Which of 14 crystals of space group R32 has a band gap of 0.808 eV, within 0.200 eV? To find out, I calculated the band gap of the candidates one at a time with LDA in SIESTA 5.4.2. The calculations used crystal structures that had previously been relaxed with PBE.

For all candidates the mean atomic mass was already available, as follows:

| candidate | mean atomic mass (u) |
|---|---|
| Al3InO6 | 29 |
| LiMg2 | 19 |
| VInO3 | 43 |
| KBe2BH2O3 | 13 |
| SrZrFe2O6 | 39 |
| Ga3InO6 | 42 |
| KBe2BO3F2 | 17 |
| Ta3Nb3P2C4 | 78 |
| KBe2BCl2O3 | 21 |
| LiPC2O6 | 16 |
| Mg5Au | 53 |
| ZnSiO3 | 28 |
| LiTiC2O6 | 17 |
| SrGeO3 | 42 |

In earlier results for crystals of space group R32, the mean atomic masses and band gaps mostly move in opposite directions, a higher mean atomic mass going with a smaller band gap. I used this when choosing among the candidates. The first calculation, for KBe2BH2O3, gave 4.479 eV. That is too high, so I took a crystal with a higher mean atomic mass next: VInO3, with a mean atomic mass of 43 u. It gave 0.000 eV. Joining the last two results by a straight line suggests a mean atomic mass of about 38 u. I took SrZrFe2O6 (39 u), the nearest of those left, and obtained 0.727 eV. This crystal is therefore the one sought, found after three runs.